Calculations with revPBE, performed in SIESTA 5.4.2, are used to locate the biaxial strain in the (001) plane at which WMoO6 (Amm2) has a band gap of 1.47 eV, within 0.03 eV. Calculations are available only at the following settings: -2, -1, 0, +1 and +2 %.

A first calculation at −1 % yields 1.54 eV. Because the value is above the target and its trend is not yet known, the next run is placed at 0 %. It gives 1.39 eV. None of the available settings reproduces 1.47 eV within the tolerance. The two adjacent settings −1 % and 0 % give results on either side of it. The closest is −1 %, at 1.54 eV, while a straight line drawn between the two results crosses the target at approximately −0.5 %.